Matching a target lattice parameter a within crystals of the CsCl type

Which of 12 crystals of the CsCl type has a lattice parameter a of 3.007 Å, within 0.020 Å? You calculate the lattice parameter a for one candidate at a time with MACE-MPA-0 in MACE. Here is the known mean atomic mass of each candidate.

| candidate | mean atomic mass (u) |
|---|---|
| WMo | 139.90 |
| InMo | 105.38 |
| AlPt | 111.03 |
| LiPd | 56.68 |
| LiGd | 82.09 |
| CdAu | 154.69 |
| CoSi | 43.51 |
| AlPd | 66.70 |
| LiAu | 101.95 |
| AlNi | 42.84 |
| MnPt | 125.01 |
| VCo | 54.94 |

Among crystals of the CsCl type, those with a higher mean atomic mass mostly have a larger lattice parameter a in earlier results, and this guides our choice.

You start with InMo, which gives 3.342 Å.

That is too high, so the next candidate has a lower mean atomic mass: LiPd, with 56.68 u. It gives 2.998 Å.

That matches the target of 3.007 Å, and the search ends after two runs.